Among 11 crystals of space group P3m1, we seek one whose volume per atom is 19.6 Å³, to within 0.9 Å³. Each candidate is calculated in turn with PBEsol, using VASP.

For all candidates, the mean atomic mass is known in advance. The values are as follows.

| candidate | mean atomic mass (u) |
|---|---|
| ZnCd2Te3 | 112.2 |
| NiTeSe | 88.4 |
| BiTeI | 154.5 |
| ZnCd7S8 | 69.3 |
| LiF | 13.0 |
| GaP | 50.3 |
| Ga2AsN | 57.1 |
| MgSe | 51.6 |
| ScAl7N8 | 21.6 |
| BaInGe | 108.3 |
| MgPb2Se3 | 112.6 |

For crystals of space group P3m1, earlier results indicate that the volume per atom is mostly larger where the mean atomic mass is higher. The choice of candidate is guided accordingly.

We begin with ZnCd7S8, for which the calculation gives 24.1 Å³. The value lies above the target, which points to a crystal with a lower mean atomic mass. For GaP, with 50.3 u, the result is 20.1 Å³. The value is within the tolerance of the target, and this crystal is the one sought.